# Films that contain zirconium: screening for a target density of states near the Fermi level

Target for this search: a density of states near the Fermi level of 0.9 states/eV per atom, within 0.1 states/eV per atom, among 11 films that contain zirconium. The candidates are calculated one by one with PBE in Quantum ESPRESSO 7.5.

The mean nearest-neighbour distance of each candidate is known from earlier calculations and is listed below.

```
candidate       crystal structure                    film  mean nearest-neighbour distance (Å)
Zr2CO(10-10)                 R-3m                   5.7 Å                                2.126
CaZrSb2(11-20)               R-3m                   6.3 Å                                2.941
ZrHfC2(10-10)                R-3m                   5.7 Å                                2.141
ZrHfN2(11-20)               P-6m2                   7.9 Å                                2.170
ZrHf(10-10)                  R-3m                   3.7 Å                                2.949
ZrPtGe2(100)               Pmn2_1                   8.2 Å                                2.616
ZrTiGe2(11-20)               R-3m                   3.8 Å                                2.543
ZrTa2C3(10-10)              P-3m1                   8.4 Å                                2.094
ZrHfNbN3(100)              P2_1/m                  16.7 Å                                2.179
Zr2HfMoC4(010)                 Cm                   8.1 Å                                2.150
ZrTiSi4(001)                    –  9 Å, Zr at the surface                                2.564
```

In earlier work on films that contain zirconium, crystals with a larger mean nearest-neighbour distance have mostly shown a higher density of states near the Fermi level. The next candidate is chosen with this in mind.

1. First, ZrTiSi4(001) was calculated, giving 0.6 states/eV per atom.
2. The result falls short of the target. The next candidate is therefore CaZrSb2(11-20), whose mean nearest-neighbour distance is larger at 2.941 Å. Its result was 0.9 states/eV per atom.

The result matches the target of 0.9 states/eV per atom, so this is the crystal that was looked for. The search took two runs.